Adjusting the pressure to reach a required lattice parameter c of GaCuAsCl (I2_12_12_1)

At which pressure does the lattice parameter c of GaCuAsCl (I2_12_12_1) come to 10.7825 Å, within 0.0400 Å? This was determined from PBE calculations in the unnamed plane-wave code. Apart from 0, 2, 4 and 8 GPa, no settings are accessible to the runs.

The initial run was done at 4 GPa and yields 10.2882 Å. The value so far is too low. Since pressure usually shortens the lattice parameters, the next run uses 0 GPa, which gives 10.7569 Å. With this, the tolerance is satisfied and the search was stopped.